What biaxial strain in the (0001) plane gives W4TeSe7 (P3m1) the density we want?

We want the biaxial strain in the (0001) plane at which W4TeSe7 (P3m1) has a density of 9.715 g/cm³, to within 0.030 g/cm³, and we find it with PET-MAD-S 1.6+D3(BJ) calculations in UPET 0.3.1. Only -3.6, -2.4, -1.2 and 0 % are available as settings for the runs.

A first calculation at 0 % yields 9.182 g/cm³.
Physics gives a clear hint here, since stretching a crystal usually lowers its density. As the value so far is too low, the next step is −2.4 %, which yields 9.550 g/cm³.
The last two runs, joined by a straight line, reach the target at roughly −3.5 %. So the next run is at −3.6 %, the nearest setting available, giving 9.728 g/cm³.
That is within the tolerance, so the search ends here after three runs.